Using PBE in SIESTA 5.4.2, we searched for the pressure at which Co4Si3Ge (R3) has a lattice parameter c of 7.747 Å, within 0.005 Å. Only 0, 2.5, 5 and 7.5 GPa are available as settings for the runs.

We started at 0 GPa. This gives 7.837 Å. The current result is too high. Because pressure usually shortens the lattice parameters, the search moved to 5 GPa, which gave 7.771 Å. From a straight line through the last two results, the target lies at about 6.8 GPa. At 7.5 GPa, the closest setting, the value is 7.744 Å. This lies within the tolerance, which ends the search after three runs.